In this section I try to find which of 10 crystals of space group Pm that contain nitrogen has a density of 4.912 g/cm³ to within 0.200 g/cm³, calculating the density of one candidate after another with PBEsol in VASP.

Each candidate is listed below together with its mean atomic mass, which was known in advance.

\begin{tabular}{lr}
\hline
candidate & mean atomic mass (u) \\
\hline
Ta2Nb2V2C5N & 60 \\
Ga2InBN4 & 40 \\
Al2InSbN4 & 43 \\
Al6As4PN & 42 \\
HfRuN & 98 \\
Rb2SeS2N2O3 & 39 \\
HfSi5N8 & 31 \\
Hf2Si3GeN8 & 45 \\
Al4Ga4SbN7 & 38 \\
GaInSbN & 80 \\
\hline
\end{tabular}

Previous results for crystals of space group Pm that contain nitrogen reveal a tendency for a higher mean atomic mass to accompany a higher density, and the candidates were chosen with this in mind. I started with HfSi5N8, and its density comes out as 4.475 g/cm³. The value is below the target, so the search moves to a candidate with a higher mean atomic mass. This is Al4Ga4SbN7, whose mean atomic mass is 38 u, and it gives 4.876 g/cm³. This meets the target of 4.912 g/cm³ within the tolerance, so the search ends with this crystal after two runs.